Elastic constant C11 among crystals of three elements

Among 15 crystals of three elements, the one sought has an elastic constant C11 of 85.6 GPa, allowing 10.0 GPa. Its elastic constant C11 is obtained candidate by candidate with PBEsol in GPAW. Below, the mean nearest-neighbour distance of each candidate is given as found in earlier calculations.

| candidate | structure | mean nearest-neighbour distance (Å) |
|---|---|---|
| HgCdTe2 | P4/mmm | 2.99 |
| Ga2NiPt | P4/mmm | 2.56 |
| SnSO | P2_13 | 2.29 |
| TiTaAl2 | P4/mmm | 2.80 |
| In3SbP2 | I-4m2 | 2.60 |
| ScAl3C3 | P6_3/mmc | 2.06 |
| RbSnAs | P6_3mc | 2.94 |
| GaAl3As4 | P-43m | 2.46 |
| In4Sb3P | P-43m | 2.67 |
| AlCuTe2 | I-42d | 2.57 |
| Ga3InC3 | P-6m2 | 2.05 |
| GaCuSe2 | I-42d | 2.40 |
| YAlN2 | R-3m | 2.20 |
| LiMgSb | P6_3mc | 2.84 |
| MoSnSe4 | I-4 | 2.40 |

Earlier results for crystals of three elements show that those with a larger mean nearest-neighbour distance mostly have a lower elastic constant C11. This guides the choice among the candidates.

The search opens with GaAl3As4, whose elastic constant C11 comes out as 110.0 GPa.

Too high a value calls for a larger mean nearest-neighbour distance. The candidate Ga2NiPt, with 2.56 Å, is calculated next and gives 178.0 GPa.

The rule of thumb fails for Ga2NiPt, whose result moved away from the target. The search continues with this in mind, as mean nearest-neighbour distance is not all that matters. Since the result exceeds the target, TiTaAl2 follows, its mean nearest-neighbour distance being larger at 2.80 Å. The result is 288.4 GPa.

Contrary to the rule of thumb, TiTaAl2 lands further from the target. Other factors besides mean nearest-neighbour distance play a part. With the result too high, HgCdTe2 is chosen for its larger mean nearest-neighbour distance of 2.99 Å. It returns 87.0 GPa.

Here the crystal that was looked for is found, and no further candidates are needed.